### Setting the lattice parameter a of BaMoO3 (cubic perovskite) through the choice of pressure

Calculations with PET-MAD-S 1.6 in UPET determine at which pressure the lattice parameter a of BaMoO3 (cubic perovskite) reaches 4.0049 Å within 0.0060 Å. The accessible settings are limited to 0, 5, 10, 15 and 20 GPa.

Starting at 0 GPa, the result is 4.0400 Å. As pressure usually shortens the lattice parameters and the result so far is too high, the search moves to 10 GPa, giving 3.9682 Å. From a straight line through the last two results, the target lies at about 4.9 GPa. We run at 5 GPa, the nearest setting available, and obtain 4.0019 Å. The result matches the target of 4.0049 Å within tolerance, and no further runs are needed.